Calculations with EAM in LAMMPS 22 Jul 2025 were used to find the pressure that brings the mean nearest-neighbour distance of W5Mo3 (P2) to 2.693 Å within 0.002 Å. Within this data set, the setting takes the values 0, 4, 8, 12 and 16 GPa only.

At 0 GPa, the first calculation yields 2.736 Å. The value obtained so far is too high, and pressure usually brings the atoms closer together. The search therefore moved to 8 GPa, where the result is 2.713 Å.

Drawing a straight line through the last two points places the target at about 15.0 GPa. The run at 16 GPa, the nearest available setting, gives 2.692 Å. This meets the target within the tolerance, so the search terminates.